Target band gap for Li2TaNbO6 (R-3) and the biaxial strain in the (0001) plane that yields it

The band gap of Li2TaNbO6 (R-3) depends on the biaxial strain in the (0001) plane. Which biaxial strain in the (0001) plane gives 2.686 eV, within 0.009 eV? PBE calculations in CP2K 2026.2 are used to find out. Structures were relaxed with PBEsol before these calculations. Runs are available only at 0, +1.5, +3 and +4.5 %.

The first run is at 0 %. It gives 2.873 eV. The first run sat at an extreme setting and came out too high. That leaves settings on one side only. +3 % is next. It gives 2.764 eV. A straight line through the two latest runs meets the target at about +5.1 %. At +4.5 %, the nearest setting, the run gives 2.686 eV. This is within the tolerance. The search ends.

The runs above are collected in the following table, oldest first.

| strain (%) | band gap (eV) |
|---|---|
| 0 | 2.873 |
| 3 | 2.764 |
| 4.5 | 2.686 |